## The longitudinal speed of sound of crystals of space group P-6m2 and the search for a target value

This section asks which of 11 crystals of space group P-6m2 reaches a longitudinal speed of sound of 4.995 km/s, to within 0.100 km/s. Candidates are calculated one by one with MACE-MPA-0 in MACE 0.3.16. Earlier calculations provide the mean nearest-neighbour distance of the candidates. The following table summarises them.

<table>
<tr><th>candidate</th><th>mean nearest-neighbour distance (Å)</th></tr>
<tr><td>InNi6Sn</td><td>2.556</td></tr>
<tr><td>Y2Te2Se</td><td>2.970</td></tr>
<tr><td>CaZnCu4</td><td>2.601</td></tr>
<tr><td>W4MoN5</td><td>2.167</td></tr>
<tr><td>NiAgIr6</td><td>2.690</td></tr>
<tr><td>ZrFe6Si5Ge</td><td>2.416</td></tr>
<tr><td>LuGaIn2O6</td><td>2.085</td></tr>
<tr><td>Cu3Pd3Sn2</td><td>2.724</td></tr>
<tr><td>ZrWC2</td><td>2.201</td></tr>
<tr><td>Ni3Pd</td><td>2.502</td></tr>
<tr><td>Cu3Ru</td><td>2.571</td></tr>
</table>

The choice of candidates rests on earlier results for crystals of space group P-6m2. In these, the longitudinal speed of sound is mostly lower where the mean nearest-neighbour distance is larger.

The search starts with ZrFe6Si5Ge, which gives 6.777 km/s. Since the result lies above the target, a crystal with a larger mean nearest-neighbour distance is taken next: Y2Te2Se, at 2.970 Å, which gives 3.661 km/s. Line through the last two results: mean nearest-neighbour distance ≈ 2.733 Å. Nearest candidate left is Cu3Pd3Sn2 at 2.724 Å. It gives 4.084 km/s. A result that is too low calls for a smaller mean nearest-neighbour distance. The candidate InNi6Sn has 2.556 Å. It yields 5.083 km/s. The result meets the target of 4.995 km/s within the tolerance. This crystal is the one sought, and the search ends after four runs.